### Which of the crystals with the rock-salt structure has the wanted lattice parameter a

The task is to find, among 9 crystals with the rock-salt structure, a crystal with a lattice parameter a of 6.01 Å. The tolerance is 0.06 Å. The calculations use revPBE+D4 in VASP, one candidate at a time. Before the search, the mean atomic mass is known for all candidates. Here are the values.

```
candidate  mean atomic mass (u)
TaN                          97
CdO                          64
InP                          73
SnSe                         99
FeO                          36
HgTe                        164
EuS                          92
CdSe                         96
ZrB                          51
```

Earlier results for crystals with the rock-salt structure show a pattern. Those with a higher mean atomic mass mostly have a larger lattice parameter a. This guides our choice among them.

1. First, FeO is calculated. Its lattice parameter a is 4.29 Å.
2. The value lies below the target. So the next candidate should have a higher mean atomic mass. We take SnSe, whose mean atomic mass is 99 u. The result is 5.96 Å.

This is within the tolerance of the target. This crystal is the one we were looking for.